**Biaxial strain in the (001) plane as a control on the band gap of BeO (P4_2/mnm)**

We search for the biaxial strain in the (001) plane that brings the band gap of BeO (P4_2/mnm) to 7.115 eV, with a tolerance of 0.010 eV. Each run uses PBEsol in FLEUR. The choice of settings is limited to -1, -0.5, 0, +0.5 and +1 %.

A first run at 0 % returns 7.057 eV. This is too low, and one run does not show which way to go. A second run at -1 % gives 7.164 eV. Fitting a straight line to the last two results puts the target near -0.54 %. The run at -0.5 %, the nearest setting, gives 7.111 eV. The target is reached at -0.5 %, with 7.111 eV. This took three runs.